### Finding the share of Mo replaced by W at which ZrMo2N3 (Cmc2_1) reaches a target lattice parameter c

For ZrMo2N3 (Cmc2_1), the share of Mo replaced by W is sought at which the lattice parameter c comes to 5.7585 Å, with a tolerance of 0.0040 Å. Each run is an r2SCAN calculation in VASP. Calculations are available only at 0, 25, 50, 75 and 100 %.

The initial run is made at 25 % and gives 5.7853 Å. Since the result is too high and its dependence on the setting is not yet known, a second run follows at 75 %. It yields 5.8293 Å. The direction was wrong, so the setting is changed to 0 % on the other side. There the value is 5.7573 Å. This satisfies the tolerance around the target 5.7585 Å, and the search concludes after three runs.

The following table summarises every run discussed above, listed in the order of execution.

```
share replaced (%)   c (Å)
25                  5.7853
75                  5.8293
0                   5.7573
```